Which biaxial strain in the (0001) plane gives CaCuP (P6_3/mmc) a density of 4.020 g/cm³, within 0.005 g/cm³? We find out by calculation with SevenNet-0 in SevenNet. Only the settings -1, -0.5, 0, +0.5 and +1 % are open to us.

The first run, at -0.5 %, gives 4.032 g/cm³. So far the value is too high. We know that stretching a crystal usually lowers its density. The search therefore moves to 0 %. The result is 4.009 g/cm³. -0.5 % and 0 % are neighbouring settings. The target of 4.020 g/cm³ lies between their results. Neither result is within the tolerance. The closest run is 0 %, at 4.009 g/cm³. A straight line between the two results reaches the target at about -0.24 %.